To find the pressure at which LiScF4 (R-3m) has a density of 3.16 g/cm³ (within 0.01 g/cm³), I did a series of PBE runs with Quantum ESPRESSO. The calculations can only be run at 0, 1.5, 3 and 6 GPa.

Starting at 0 GPa, I obtained 3.08 g/cm³. So far the value had come out too low. As pressure raises the density, the sensible next step was 1.5 GPa, and that run gave 3.15 g/cm³. That falls within the tolerance, so no further runs were needed.